## Matching a target density within a set of crystals of two elements

Among 11 crystals of two elements, one with a density of 2.4 g/cm³, within 0.2 g/cm³, was searched for by calculating candidates one by one with r2SCAN in the unnamed plane-wave code. The table below lists the known mean atomic mass of each candidate.

```
candidate    structure  mean atomic mass (u)
MgH           P6_3/mmc                 12.66
RbZn         CsCl type                 75.42
MnO               R-3m                 35.47
SiO2          P4_32_12                 20.03
InSe2      cubic Laves                 90.92
WSi2            P6_222                 80.00
SiO2              Imma                 20.03
YSb        zinc blende                105.33
Al5Ru3            Pmmm                 54.77
MgS3              Pmm2                 30.12
MgSi            P4/mmm                 26.20
```

The choice of the next candidate was based on earlier results for crystals of two elements, in which a higher mean atomic mass mostly accompanies a higher density. For RbZn, the first candidate, the calculated density is 3.0 g/cm³. Next, MnO was chosen for its lower mean atomic mass of 35.47 u, since the previous value was too high. It yields 5.5 g/cm³. This step, to MnO, went against the rule of thumb, indicating that the mean atomic mass alone does not decide. The search was continued. With the value above the target, we turned to MgH, whose mean atomic mass is lower at 12.66 u, giving 1.6 g/cm³. The result falls short of the target. Moving to a higher mean atomic mass, we calculated SiO2 (P4_32_12) (20.03 u) and obtained 2.3 g/cm³. Since its value matches the target of 2.4 g/cm³ within the tolerance, this crystal is the one that was looked for.